Cs2MnNiI6 (P-3m1): strain along [1-100] under uniaxial stress needed for a chosen mean nearest-neighbour distance

The question is at which strain along [1-100] under uniaxial stress the mean nearest-neighbour distance of Cs2MnNiI6 (P-3m1) comes to 3.045 Å, within 0.001 Å. It is settled by PET-OMat-S calculations run in UPET. Possible settings: -3.6, -2.4, -1.2 and 0 % only.

Run one is at -1.2 % and gives 3.053 Å. Current result too high, and stretching a crystal usually moves its atoms apart, so the search moves to -3.6 %. Result: 3.036 Å.

The last two runs give a linear estimate of about -2.3 %. Nearest available: -2.4 %, with 3.045 Å. This is within the tolerance, so the search ends.